At which biaxial strain in the (10-10) plane does the mean nearest-neighbour distance of SiC (P6_3mc) come to 1.880 Å, within 0.002 Å? This is determined from r2SCAN+D3(BJ) calculations carried out in the unnamed code. Calculations can be carried out only at -3, -1.5, 0, +1.5 and +3 %.

The first run, at −3 %, gives 1.839 Å. The current value is too low. It is known that stretching a crystal usually moves its atoms apart. The search therefore moves to −1.5 %, which yields 1.860 Å.

The straight line through the two most recent results meets the target at roughly −0.1 %. At 0 %, the nearest setting that can be used, the calculation gives 1.879 Å. This value meets the target of 1.880 Å within the tolerance, and no further run is needed.